## A wanted formation energy among crystals that contain lead: work so far

This search covers 10 crystals that contain lead. The target is a formation energy of -2.96 eV/atom, with a tolerance of 0.10 eV/atom, and I calculate the candidates singly with PBEsol in Quantum ESPRESSO. The table below gives the volume per atom of each candidate, as known from earlier calculations.

\begin{tabular}{lrr}
\hline
candidate & structure & volume per atom (Å³) \\
\hline
TiNbPb2O6 & P4/mmm & 12.6 \\
BaPb3Se4 & Pm-3m & 30.2 \\
SrTi2PbO6 & Imm2 & 12.1 \\
Ba2CaTi4PbO12 & I4mm & 12.3 \\
CuWPb2Se6 & I4/m & 23.1 \\
ScPb2BiO6 & P4/mmm & 14.2 \\
ScPb3S4 & Pm-3m & 23.8 \\
LaAlPb & I4\_1md & 27.2 \\
CaRuPbO4 & I4mm & 13.0 \\
SrCaPb2O6 & P4/mmm & 14.9 \\
\hline
\end{tabular}

To choose the next candidate, I relied on earlier results for crystals that contain lead: in these, a larger volume per atom mostly comes with a higher formation energy.

The first candidate is SrCaPb2O6, with a formation energy of -1.61 eV/atom. The value is above the target. I therefore chose Ba2CaTi4PbO12, with its smaller volume per atom of 12.3 Å³, and got -3.01 eV/atom. I therefore ended the search here, since this is the crystal I set out to find.